One of 14 films with (110) faces with an electron affinity of 3.871 eV, within a tolerance of 0.100 eV, is sought. The candidates are calculated in turn with HSEsol, using VASP. Prior to these calculations, the structures had been relaxed with PBEsol. Values of the band gap are available from earlier calculations for all candidates and are summarised in the following table.

```
candidate       crystal structure                     film  band gap (eV)
LaTaN2O(110)                 Fmmm                   11.2 Å           2.11
MgSiAs2(110)                I-42d                   10.5 Å           1.54
BaTe(110)               rock salt                   14.7 Å           1.95
ScInN2(110)                P4/mmm                    9.1 Å           0.94
InP(110)              zinc blende                    8.3 Å           1.91
InCuSe2(110)                I-42d                    8.2 Å           1.53
LaTaO4(110)                  C2/m                    7.7 Å           5.71
InTe(110)                    C2/m                    8.3 Å           0.87
HfTiO4(110)                I4_1md                    4.7 Å           5.49
GaAs(110)             zinc blende                    8.0 Å           1.61
PbS(110)                rock salt                   12.5 Å           1.53
Rb2Ag5Br7(110)                  –  14 Å, Rb at the surface           1.84
SiS2(110)                   I-42d                   11.7 Å           3.42
Hg2TeSe(110)               Pmc2_1                    7.8 Å           1.22
```

Earlier results for films with (110) faces show that those with a larger band gap mostly have a smaller electron affinity. This is used to guide the choice of candidates.

The first candidate is LaTaN2O(110), for which an electron affinity of 3.281 eV is obtained. To raise the result, a crystal with a smaller band gap is required, and Hg2TeSe(110), with 1.22 eV, is selected. It gives 4.366 eV. From a straight line through the two most recent results, a band gap of about 1.63 eV is expected to meet the target. The next candidate is GaAs(110), whose band gap of 1.61 eV comes closest, and the result is 3.813 eV. This crystal is therefore the one that was sought, and the search ends.